At what biaxial strain in the (001) plane does the density of GeO2 (rutile) reach 5.743 g/cm³, to within 0.009 g/cm³? Calculations with PET-OMat-S in UPET answer the question. The calculations can only be run at a fixed set of settings, however: 0, +0.75, +1.5 and +2.25 %.

At 0 %, the starting point, the result is 5.934 g/cm³.

So far the value is too high. Since stretching a crystal usually lowers its density, the next setting to try is +1.5 %, which gives 5.809 g/cm³.

The linear estimate from the two latest runs is about +2.29 %. Running at +2.25 %, the nearest possible setting, gives 5.746 g/cm³.

Close enough to the target of 5.743 g/cm³, that result ends the search.